We want to find the biaxial strain in the (010) plane that brings the band gap of ZrSi5N8 (Pm) to 2.23 eV, give or take 0.03 eV, using PBEsol in SIESTA. All calculations start from structures relaxed earlier with PBE. Runs can be done at -1.5, 0, +1.5 and +3 %, but not at any setting in between or beyond.

A first calculation at 0 % yields 2.44 eV. That is too high, and one run does not show which way to go, so a second run is made at +1.5 %. It gives 2.22 eV. This result is close enough, so no further runs are needed.